**Finding the pressure that gives CsI (CsCl type) the wanted lattice parameter a**

My target is a lattice parameter a of 4.455 Å for CsI (CsCl type), with a tolerance of 0.020 Å. I vary the pressure and calculate each setting with CHGNet 0.3.0 in the chgnet package. Runs are possible only at 0, 2, 4 and 8 GPa, so the answer has to come from these settings.

At 0 GPa I get 4.676 Å.

The value so far was too high. Since pressure usually shortens the lattice parameters, I moved to 2 GPa, on the side this points to, and obtained 4.454 Å. That result, 4.454 Å at 2 GPa, is close enough to 4.455 Å, and the search ends here after two runs.